For Si7Sn (Amm2), we searched for the biaxial strain in the (001) plane at which the maximum zone-centre phonon frequency without LO shift equals 406 cm⁻¹ to within 2 cm⁻¹, using CHGNet 0.3.0 as implemented in the chgnet package. Runs could be performed only at -2, -1, 0, +1 and +2 %.

At 0 %, the first calculation yields 373 cm⁻¹.

The value is below the target. Since one run alone cannot tell us which way to go, we tried +2 % next and obtained 357 cm⁻¹.

The last step took the value further from the target. Going the other way, to -1 %, gives 380 cm⁻¹.

The last step helped but was not large enough. A run further on, at -2 %, gives 406 cm⁻¹.

This is within the tolerance, so the search is complete.